# Finding the pressure that gives GeSb2S4 (R3m) a chosen volume per atom

We want the volume per atom of GeSb2S4 (R3m) at 22.42 Å³, within 0.10 Å³. Calculations with r2SCAN+rVV10 in the unnamed code tell us which pressure achieves this. The answer has to come from a fixed set of settings, because runs are possible only at 0, 1.5, 3 and 6 GPa.

The first run, at 0 GPa, gives 23.28 Å³. The last value is too high, and pressure lowers the volume per atom. So we step to 1.5 GPa, where the calculation returns 22.37 Å³.

The result matches 22.42 Å³ within the tolerance, which ends the search. Interpolating between the runs, we would reach exactly 22.42 Å³ at about 1.42 GPa.